# CaCo2CO (Fmmm): finding the right pressure for a target density

So for CaCo2CO (Fmmm), we're looking for the pressure where the density comes out at 4.752 g/cm³, within 0.030 g/cm³. The runs are PBE, done in GPAW. The choices are 0, 2, 4 and 8 GPa. Those are the only settings we can run.

First run: 2 GPa. Result: 4.386 g/cm³. So far the value is too low. We know that pressure raises the density. So the next setting is 4 GPa. It gives 4.518 g/cm³.

Draw a straight line through the last two runs. It hits the target at about 7.5 GPa. The nearest setting we can use is 8 GPa. There we get 4.756 g/cm³. That is inside the tolerance. We end the search after three runs.

Here is the full list of runs, in the order they were done.

```
pressure (GPa)	density (g/cm³)
2	4.386
4	4.518
8	4.756
```